The question is which of 15 crystals of space group P3m1 has a density of 9.12 g/cm³, to within 0.20 g/cm³. We answer it with PBEsol calculations in VASP 6.6.1, one candidate at a time. We list the known mean atomic mass of all candidates below.

| candidate | mean atomic mass (u) |
|---|---|
| NiPd2RuSi2 | 71 |
| ZnCoSeO | 55 |
| TiNbSi2C4 | 31 |
| Pb2TeS | 144 |
| HgGeN2 | 75 |
| Si3Ge5Pb3C | 90 |
| AlB2PN2 | 18 |
| Ta3NbAl8 | 71 |
| Co2RhRu | 80 |
| MgHg2PbS4 | 95 |
| Si3Ge3Sn2 | 67 |
| ZrHf2SiC2 | 83 |
| Al3GaIn4N8 | 45 |
| Mg2Zn4Te3S3 | 66 |
| AlIn5Ni3 | 86 |

The choice follows a trend from earlier results for crystals of space group P3m1: those with a higher mean atomic mass mostly show a higher density.

A first calculation for Co2RhRu gives 11.09 g/cm³. Being above the target, this points to a crystal with a lower mean atomic mass, and ZnCoSeO, at 55 u, yields 5.80 g/cm³. The value falls short of the target, and we choose HgGeN2, whose mean atomic mass is higher at 75 u. It gives 9.11 g/cm³. This crystal is the one sought, and the search ends.